### Finding a crystal with a chosen transverse speed of sound among crystals of three elements

Candidates are calculated one after another until one has a transverse speed of sound of 3.770 km/s, within 0.060 km/s. The pool holds 10 crystals of three elements. The method is PBEsol in the unnamed plane-wave code. The volume per atom of every candidate is known from earlier calculations. It is listed below.

```
candidate,volume per atom (Å³)
Al2WMo5 (P-4m2),14.94
Ta2CuRu (Cmmm),15.05
V3WSi2 (Fmm2),13.29
SrSeO3 (P2_1/m),15.04
Ti2AlAg (P3m1),16.40
Ti2Al5Ag (Amm2),15.64
Ce2GdO3 (P-3m1),14.60
CoRuSi2 (P4/mmm),11.41
TiTa2Mo3 (P4/mmm),16.01
Si7SnC8 (P3m1),10.99
```

The choice of candidate follows a rule for crystals of three elements. In earlier results, a larger volume per atom mostly came with a lower transverse speed of sound.

1. The calculation for TiTa2Mo3 comes first. Its transverse speed of sound is 2.158 km/s.
2. The value is too low. The search moves to a smaller volume per atom. For V3WSi2, with 13.29 Å³, the result is 3.734 km/s.

This is the crystal sought. The search stops after two runs.